The search concerned 14 films that contain gallium. An ionisation energy of 5.09 eV, with a tolerance of 0.04 eV, was to be found, and the candidates were calculated one at a time at the PBEsol level with GPAW.

The candidates are listed below together with their mean nearest-neighbour distance, taken from earlier calculations.

| candidate | crystal structure | film | mean nearest-neighbour distance (Å) |
|---|---|---|---|
| Al4GaAs5(100) | I-4 | 4.5 Å | 2.5844 |
| AlGa2Sb3(010) | Imm2 | 19.5 Å | 2.6422 |
| GaCuSeS(010) | Cc | 3.8 Å | 2.2551 |
| GaAgTe2(110) | I-42d | 6.7 Å | 2.6078 |
| AlGa3Sb4(11-20) | P3m1 | 6.5 Å | 2.6359 |
| GaCuS2(110) | I-42d | 5.6 Å | 2.2391 |
| GaBSb2(11-20) | P3m1 | 4.0 Å | 2.2875 |
| AlGaBi2(11-20) | P3m1 | 8.9 Å | 2.7208 |
| Ga3InAs4(010) | Cm | 10.2 Å | 2.4690 |
| Ga2In2SbAs3(010) | Cm | 6.3 Å | 2.5347 |
| GaAuTeSe(11-20) | R3m | 6.4 Å | 2.4718 |
| GaInBAs3(11-20) | P3m1 | 3.9 Å | 2.2424 |
| GaBSbAs(11-20) | R3m | 3.8 Å | 2.1572 |
| GaBi(110) | – | 9 Å, Bi at the surface | 2.7304 |

For films that contain gallium, it was found earlier that the ionisation energy is mostly lower where the mean nearest-neighbour distance is larger. This trend is used in selecting candidates.

GaAuTeSe(11-20) was calculated first, yielding an ionisation energy of 4.95 eV.

A result below the target was obtained, so Ga3InAs4(010) was selected, having a smaller mean nearest-neighbour distance of 2.4690 Å. The calculation gave 5.07 eV.

This crystal is therefore the one that was sought, and the search is ended.